Using rMS-RPBEl in VASP, runs at several settings of the strain along [0001] under uniaxial stress are made until the density of Al3Pt2 (P-3m1) lies within 0.01 g/cm³ of 9.69 g/cm³. Calculations are available only at -2.4, -1.2, 0, +1.2 and +2.4 %.

At 0 %, the first run yields 9.74 g/cm³. It is known that stretching a crystal usually lowers its density. With the value so far too high, the search moves to +2.4 %, which yields 9.63 g/cm³.

Drawing a straight line through the last two results gives about +1.1 % for the target. We use +1.2 %, the nearest available setting, and obtain 9.69 g/cm³. This run is within the tolerance, and the search concludes after three runs.

The following table collects every run described above, ordered as they were carried out.

```
strain (%)  density (g/cm³)
0                      9.74
2.4                    9.63
1.2                    9.69
```